Which thickness of a film with (110) faces gives Al5Cu3Ru2 (C2/m) the mean nearest-neighbour distance we want?

The task is to find the thickness of a film with (110) faces at which Al5Cu3Ru2 (C2/m) has a mean nearest-neighbour distance of 2.471 Å, within 0.002 Å, using PBEsol calculations in the unnamed plane-wave code. The calculations can only be run at a fixed set of settings: 4, 7.9, 11.9 and 15.9 Å.

The search opens at 15.9 Å, with a result of 2.483 Å. With the first run at a limit of the range and its value too high, the remaining candidates all lie on one side. Trying 7.9 Å next gives 2.471 Å. With that, the target of 2.471 Å is met within the tolerance after two runs.